# Finding the biaxial strain in the (010) plane that gives Sn5Se7S3 (Cm) a chosen mean nearest-neighbour distance

At which biaxial strain in the (010) plane does the mean nearest-neighbour distance of Sn5Se7S3 (Cm) come to 2.6682 Å? The tolerance is 0.0005 Å. To answer this, I ran PBE+D3(BJ) calculations in VASP 6.6.1. Results can be computed for 0, +0.8, +1.6 and +2.4 %, but not for any other setting.

The first run, at 0 %, gives 2.6615 Å.
So far the result is too low. Since stretching a crystal usually moves its atoms apart, the next setting should be +1.6 %. The run with +1.6 % gives 2.6704 Å.
The runs at 0 % and +1.6 % enclose the target. The setting +0.8 % lies between them. There the result is 2.6685 Å.
The result matches 2.6682 Å within the tolerance. So the search stops after three runs.
Interpolation between the runs suggests that 2.6682 Å is reached exactly at about +0.766 %.